## Share of Ta replaced by Bi as a handle on the lattice parameter c of Ta2NbN3 (P-6)

The question here is which share of Ta replaced by Bi brings the lattice parameter c of Ta2NbN3 (P-6) to 2.9060 Å, with a tolerance of 0.0020 Å. The runs were done with PBE in the unnamed code. We can run the calculations at 0, 8.33, 16.67 and 25 %, and at no other settings.

We start at 8.33 % and obtain 2.9182 Å. Too high so far, and with one point the direction is unknown. The run at 16.67 % gives 2.9059 Å. The result lies within the tolerance, and the search is done after two runs. If we interpolate between the runs, 2.9060 Å itself corresponds to about 16.60 %.